We have 10 crystals of three elements. We want one whose minimum direct gap is 5.0 eV, give or take 0.1 eV. The minimum direct gap comes from optB88-vdW calculations in SIESTA 5.4.2, one crystal after another. Each candidate's formation energy has been calculated before. The values are listed below.

```json
[
  {"candidate": "SiPbN2 (P3m1)", "formation energy (eV/atom)": -0.281},
  {"candidate": "ZrSiO4 (P-3m1)", "formation energy (eV/atom)": -2.906},
  {"candidate": "GaInP2 (P3m1)", "formation energy (eV/atom)": -0.272},
  {"candidate": "Al4Sb3P (P-43m)", "formation energy (eV/atom)": -0.356},
  {"candidate": "CaZnO2 (I4_1/amd)", "formation energy (eV/atom)": -2.625},
  {"candidate": "NaSrAs (half-Heusler)", "formation energy (eV/atom)": -1.009},
  {"candidate": "SiGeO4 (P-3m1)", "formation energy (eV/atom)": -1.962},
  {"candidate": "InCuCl4 (C2/m)", "formation energy (eV/atom)": -1.058},
  {"candidate": "SrPbF4 (R-3m)", "formation energy (eV/atom)": -3.583},
  {"candidate": "MgGeO3 (Cmcm)", "formation energy (eV/atom)": -2.215}
]
```

For crystals of three elements, a higher formation energy mostly means a smaller minimum direct gap. We use this to choose the next candidate.

For SiPbN2, the first candidate, the minimum direct gap is 1.2 eV.

Since the result is too low, we choose a crystal with a lower formation energy. This is SrPbF4, at -3.583 eV/atom. Its result is 5.0 eV.

The result is within the tolerance of the target. We have found the crystal.